NbB2 (P6/mmm): tuning the minimum optical phonon frequency through the biaxial strain in the (11-20) plane

The target is a minimum optical phonon frequency of 378 cm⁻¹ for NbB2 (P6/mmm), with a tolerance of 2 cm⁻¹. The setting to be varied is the biaxial strain in the (11-20) plane. All runs use r2SCAN in the unnamed plane-wave code. Only the settings -1, 0, +1 and +2 % can be computed. Values between them are not available.

The first run, at 0 %, gives 425 cm⁻¹. The result lies too high. A single run cannot tell us the direction. A second run at +2 % gives 377 cm⁻¹. This lies within the tolerance of the target, so the search ends. If we interpolate between the runs, exactly 378 cm⁻¹ corresponds to about +1.96 %.